**Finding a target minimum direct gap among crystals of four elements**

Which of 12 crystals of four elements has a minimum direct gap of 1.55 eV, within 0.20 eV? The minimum direct gap is calculated with PBE0@PBE in GPAW 26.7.0, one candidate at a time. The geometries come from an earlier relaxation with r2SCAN. For all candidates, the mean atomic mass is known in advance. It is given below.

| candidate | structure | mean atomic mass (u) |
|---|---|---|
| TaNbAl2O8 | P2 | 37.98 |
| CdMoSiO6 | P312 | 36.94 |
| AlAgSeS | I2_12_12_1 | 61.47 |
| Hf2SiGeO8 | I-4 | 48.81 |
| Ba3CaNb2O9 | P6_3/mmc | 52.12 |
| HfZn4SnO8 | P2/m | 49.05 |
| Mg2SiGeO6 | R3 | 24.53 |
| Pb4Te2SeS | Pmm2 | 149.38 |
| KNaNb2O6 | R3 | 34.39 |
| AlIn2AsP2 | Imm2 | 65.58 |
| Mg4Si3GeN8 | P1 | 22.89 |
| Cs2CdSe2O6 | R-3m | 57.47 |

Among crystals of four elements, earlier results link a higher mean atomic mass to a smaller minimum direct gap in most cases. This guides the search. First comes Ba3CaNb2O9. Its result is 5.79 eV. This lies above the target. We therefore try Pb4Te2SeS, whose mean atomic mass is higher, at 149.38 u. Its result is 1.48 eV. This is the crystal that was sought.